The goal is the pressure at which Mg3ZnO4 (Pm-3m) has a change in volume per atom of -6.863 %, to within 0.300 %. Runs use LDA in the unnamed code. Runs are only possible at the settings 5, 10, 15 and 20 GPa.

We start at 20 GPa and obtain -8.703 %. 10 GPa is tried next and gives -4.842 %. It was the only direction left, because the first run used an extreme setting and its value was too low.

From a linear estimate the target lies at about 15.2 GPa. Running at the nearest setting, 15 GPa, yields -6.870 %. With this result inside the tolerance, the search is complete.